### Screening films that contain aluminium for a desired ionisation energy

This section searches 10 films that contain aluminium for one whose ionisation energy equals 4.535 eV, allowing a deviation of 0.090 eV. Each candidate is calculated separately in SIESTA with PBE. Structural relaxation had been carried out beforehand with PBEsol, and the resulting structures were used without further change.

Values of the band gap, obtained in earlier calculations, are available for all candidates and are given below.

```
candidate,crystal structure,film,band gap (eV)
AlHO2(001),Pa-3,11.9 Å,4.346
AlGaInAs3(11-20),P3m1,6.2 Å,0.374
Al2GaAsP2(11-20),P3m1,3.9 Å,2.026
AlFeF5(100),Immm,3.6 Å,0.535
AlGaAsP(11-20),–,"8 Å, P at the surface",1.194
AlAuO2(11-20),R-3m,7.2 Å,0.733
AlGaIn2As4(010),Cm,8.3 Å,1.163
ScAlN2(10-10),R-3m,4.4 Å,0.154
ScAlO3(11-20),R3c,5.1 Å,3.688
Sc2AlGaN4(11-20),P3m1,5.0 Å,1.769
```

As earlier results for films that contain aluminium show, those with a larger band gap mostly have a higher ionisation energy as well, and this relationship informs the order in which candidates are examined.

The calculation for AlGaIn2As4(010), taken first, gives 4.945 eV. This value is too high, so a crystal with a smaller band gap is considered next: AlAuO2(11-20), whose band gap is 0.733 eV. It gives 4.525 eV. The deviation from the target lies within the tolerance. This crystal is accordingly the one sought, found after two runs.